At which biaxial strain in the (001) plane does the volume per atom of HfTi2TaO8 (Pmmm) come to 11.488 Å³, within 0.020 Å³? This is determined below with CHGNet 0.3.0 in the chgnet package. The settings considered here are restricted to -1, -0.5, 0, +0.5 and +1 %.

At 0 %, a value of 11.630 Å³ is obtained. It is known that stretching a crystal usually gives it more volume. With the current value too high, the calculation was therefore repeated at −1 %, which yielded 11.480 Å³. The required setting is −1 %, for which 11.480 Å³ is found. By interpolation between the runs, the target of exactly 11.488 Å³ is placed at about −0.947 %.